Strain along [11-20] under uniaxial stress needed for a given minimum direct gap in Li3Bi (P6_3/mmc)

Search over strain along [11-20] under uniaxial stress for Li3Bi (P6_3/mmc). Target minimum direct gap: 0.83 eV ± 0.01 eV. Method PBEsol, program VASP. We can compute at 0, +0.8, +1.6 and +2.4 %, and at no setting in between.

At 0 % the result is 0.89 eV. Run one sat at the edge of the available settings and came out too high. With one side left to search, +0.8 % is next. Result: 0.86 eV.

A straight line through the last two runs reaches the target near +1.60 %. Nearest available setting +1.6 % gives 0.83 eV. That meets the target of 0.83 eV within tolerance. Search closed after three runs.

Runs so far, in the order they were carried out:

| strain (%) | minimum direct gap (eV) |
|---|---|
| 0 | 0.89 |
| 0.8 | 0.86 |
| 1.6 | 0.83 |